I wanted to find the pressure at which GaIn3Se2S2 (P3m1) had a minimum direct gap of 0.61 eV, to within 0.01 eV, and ran PBE+D3(BJ) calculations in VASP 6.6.1 to find it. The calculations could only be run at 0, 1.5, 3 and 6 GPa.

My first run was at 3 GPa. It gave 0.68 eV. The value was above the target, but a single run gave no direction, so I tried 1.5 GPa as well. That gave 0.61 eV. That was within the tolerance of the target, so the search stopped there.